Notes on pressure and the target density of SrTi2SnSe6 (P4/mmm)

Target: a density of 5.362 g/cm³ for SrTi2SnSe6 (P4/mmm), within 0.020 g/cm³. To get there, the pressure is changed and each run is calculated in GPAW with PBE. Runs can be done only at 0, 1.5, 3, 4.5 and 6 GPa.

Starting at 0 GPa, the calculation gives 5.136 g/cm³. Current value too low. As pressure raises the density, 1.5 GPa is the setting to try now. It gives 5.253 g/cm³. A straight line through the last two runs reaches the target at about 2.9 GPa. The nearest available setting is 3 GPa, which gives 5.362 g/cm³. With 5.362 g/cm³ at 3 GPa, the search ends.

The table gives every run from this search, in order of execution.

| pressure (GPa) | density (g/cm³) |
|---|---|
| 0 | 5.136 |
| 1.5 | 5.253 |
| 3 | 5.362 |